Finding a crystal with a chosen minimum direct gap among crystals that contain bismuth

Which of 11 crystals that contain bismuth has a minimum direct gap of 2.953 eV, within 0.070 eV? To answer this, the minimum direct gap is calculated for one candidate at a time with optB88-vdW in VASP. Each structure had first been relaxed with PBE+D3(BJ). Known values of mean atomic mass for the candidates are as follows.

| candidate | mean atomic mass (u) |
|---|---|
| Bi4S3O3 (C2) | 98.01 |
| AgBiCl4 (C2/m) | 76.44 |
| CuBiCl4 (C2/m) | 69.05 |
| Bi2Te3 (R-3m) | 160.15 |
| NbBiC2 (R3m) | 81.48 |
| BiSCl (Pnma) | 92.16 |
| BiSbTe2Se (R3m) | 132.98 |
| BiIO (P4/nmm) | 117.29 |
| Bi3As3Te4Se2 (P3m1) | 126.67 |
| LiBiCl4 (C2/m) | 59.62 |
| BiSb3Te2Se4 (Pm) | 114.53 |

Earlier results for crystals that contain bismuth show that those with a higher mean atomic mass mostly have a smaller minimum direct gap. This trend, which holds for crystals that contain bismuth, guides the choice of candidates.

Beginning with Bi3As3Te4Se2, the result is 0.182 eV.

The result is below the target, which points to a crystal with a lower mean atomic mass. LiBiCl4, whose mean atomic mass is 59.62 u, gives 2.986 eV.

Being within the tolerance, this crystal satisfies the search, and no further candidates are examined.